Matching a wanted change in volume per atom within point defects in crystals that contain platinum

Among 15 point defects in crystals that contain platinum, one with a change in volume per atom of 2.15 %, within 0.20 %, is sought. Calculations use PBE+D3(BJ) in VASP 6.6.1, for one candidate at a time.

Earlier calculations provide the distance to the site's neighbours for each candidate, as listed in the table.

| candidate | crystal structure | defect | mean distance to neighbours (Å) |
|---|---|---|---|
| Pt3Se4S2 | P-3m1 | I-doped, cell of 36 atoms | 2.6940 |
| Pt2Te2SeS | P3m1 | I-doped, cell of 24 atoms | 2.7601 |
| PdPtTe2S2 | Pm | Br-doped, cell of 24 atoms | 2.5994 |
| PdPtTe2 | R3m | S-doped, cell of 28 atoms | 2.3708 |
| PtSnSe4 | P-3m1 | Zr-doped, cell of 24 atoms | 2.6893 |
| ZrPtSe4 | P-3m1 | Al-doped, cell of 24 atoms | 2.5462 |
| PtSn3Se8 | P2/m | Nb-doped, cell of 24 atoms | 2.6021 |
| Pt3Se5S | P3m1 | 20% Cl | 2.6056 |
| TaPt2Se2S4 | P-3m1 | I-doped, cell of 36 atoms | 2.7250 |
| PtSnSeS3 | Pm | V-doped, cell of 24 atoms | 2.4327 |
| Pt3Te4 | R-3m | P-doped, cell of 28 atoms | 2.4508 |
| PtSn2S6 | P-3m1 | N-doped, cell of 36 atoms | 2.1382 |
| PtTe2 | CdI2 type | I-doped, cell of 27 atoms | 2.8148 |
| TiPtSe4 | P-3m1 | As-doped, cell of 24 atoms | 2.5686 |
| Pt3SnSe2S6 | P3m1 | Cl-doped, cell of 36 atoms | 2.5142 |

The choice follows a trend seen in earlier results for point defects in crystals that contain platinum. Those with a larger distance to the site's neighbours mostly have a larger change in volume per atom. P-doped Pt3Te4 is calculated first. It gives -1.42 %. The value falls short of the target. A larger distance to the site's neighbours is called for. I-doped Pt2Te2SeS has 2.7601 Å and gives 4.49 %. By a straight line through the last two results, the target needs a distance to the site's neighbours of about 2.6376 Å. We pick Pt3Se5S with 20% Cl, whose distance to the site's neighbours of 2.6056 Å is closest. It gives 2.07 %. This meets the target of 2.15 %, so the search ends here.